The task is to find the biaxial strain in the (001) plane at which the mean nearest-neighbour distance of TiCoAuMo (P4mm) reaches 2.582 Å, within 0.002 Å. We answer this with PET-OMAD-S calculations in UPET. In this workflow the setting can take the values -1.6, -0.8, 0, +0.8 and +1.6 % and nothing in between.

At 0 %, the first calculation gives 2.595 Å.
The current value is too high. Since stretching a crystal usually moves its atoms apart, the next setting has to lie on the side that corrects this, which is -0.8 %. It gives 2.588 Å.
A linear estimate based on the last two runs points to about -1.49 %. At -1.6 %, the closest setting available, we obtain 2.582 Å.
The result is within the tolerance, which ends the search.

For reference, all of the runs are collected here in the order they were carried out.

```
strain (%)  mean nearest-neighbour distance (Å)
0                                         2.595
-0.8                                      2.588
-1.6                                      2.582
```